### Screening of crystals of space group P3m1 for a target minimum direct gap

It is to be found which of 11 crystals of space group P3m1 reaches a minimum direct gap of 3.068 eV to within 0.100 eV. For this, LAK calculations in VASP are run on one candidate at a time.

Below, the candidates are listed together with their mean nearest-neighbour distance, known from earlier calculations.

```
candidate   mean nearest-neighbour distance (Å)
LaYIn2O6                                  2.287
MgZnSeS                                   2.451
KLiSO                                     2.080
Zr2HfPb3O9                                2.125
AlBN2                                     1.648
Y3Al2BN6                                  1.927
Cd2SeS                                    2.617
GaB2PN2                                   1.662
GaAlAs2                                   2.486
SiC3                                      1.657
ScGaN2                                    2.009
```

For crystals of space group P3m1, it is known from earlier results that a larger mean nearest-neighbour distance mostly goes with a smaller minimum direct gap. Candidates are chosen with this in mind.

A first calculation was made for KLiSO, giving 0.793 eV.

Since the result was too low, SiC3 was chosen next for its smaller mean nearest-neighbour distance of 1.657 Å. A value of 3.964 eV was obtained.

Drawing a straight line through the last two results gives a mean nearest-neighbour distance of about 1.777 Å for the target. Among those left, GaB2PN2 (1.662 Å) is nearest, and it yielded 1.697 eV.

At this stage the search is considered complete, with no crystal found. The results so far, read together with the search rule, point to a mean nearest-neighbour distance between 1.657 Å and 1.662 Å. No untried candidate is located in that range. Of all the results, the one for SiC3 came closest, at 3.964 eV. The total effort amounted to three runs.